To locate the biaxial strain in the (100) plane that brings the density of Pd3Bi2Se2 (C2/m) to 9.202 g/cm³ (tolerance 0.010 g/cm³), we carried out a series of PBE calculations with GPAW. Calculations are available only at the following settings: -1, 0, +1 and +2 %.

An initial calculation at 0 % yields 9.361 g/cm³. It is known that stretching a crystal usually lowers its density. As the value so far was too high, the search moved to +2 %, where the result was 9.204 g/cm³. The target is thus met at +2 %, where the calculation gives 9.204 g/cm³.